**HfNi4Sn (F-43m): setting the volume per atom by biaxial strain in the (001) plane**

This section looks for the biaxial strain in the (001) plane that brings the volume per atom of HfNi4Sn (F-43m) to 12.93 Å³ within 0.02 Å³. Each run is a PBEsol calculation in VASP. Runs can only be done at the following settings: -2, -1, 0, +1 and +2 %.

Starting at -1 %, we obtain 13.04 Å³. It helps to remember that stretching a crystal usually gives it more volume. Our value is too high, so -2 % is the next setting on the right side, and it gives 12.94 Å³. That is close enough to 12.93 Å³, and the search ends after two runs.